Solving for strain along [100] under uniaxial stress: the density of RuWN (P4/nmm)

Which strain along [100] under uniaxial stress yields a density of 14.445 g/cm³ (within 0.010 g/cm³) for RuWN (P4/nmm)? We answer with PBEsol calculations in the unnamed code. Runs are possible at -2.4, -1.2, 0, +1.2 and +2.4 %, and at no other setting.

We begin with −2.4 %. The result is 14.726 g/cm³. We know that stretching a crystal usually lowers its density. With the current value too high, this points to −1.2 %, which yields 14.655 g/cm³. Through the last two results, a straight line hits the target near +2.3 %. At +2.4 %, the nearest setting we can use, we get 14.443 g/cm³. With this run the target 14.445 g/cm³ is met within the tolerance. The search is complete after three runs.

Here are all the runs from the steps above, listed in the order in which they run.

| strain (%) | density (g/cm³) |
|---|---|
| −2.4 | 14.726 |
| −1.2 | 14.655 |
| 2.4 | 14.443 |